## Tuning the density of B2PN (P3m1): a search over share of P replaced by As

The aim is to find the share of P replaced by As at which the density of B2PN (P3m1) reaches 4.846 g/cm³, to within 0.080 g/cm³. This is determined from calculations with LDA in VASP 6.6.1. Results can only be obtained for 0, 33.3, 66.7 and 100 %.

A first run at 33.3 % yields 3.818 g/cm³. As the result is too low and the direction is not yet known, a further run is made at 0 %. This gives 3.237 g/cm³. A linear estimate from the last two runs puts the target at roughly 92 %. The closest setting available is 100 %, and it gives 4.836 g/cm³. That is close enough to the target of 4.846 g/cm³, and the search stops after three runs.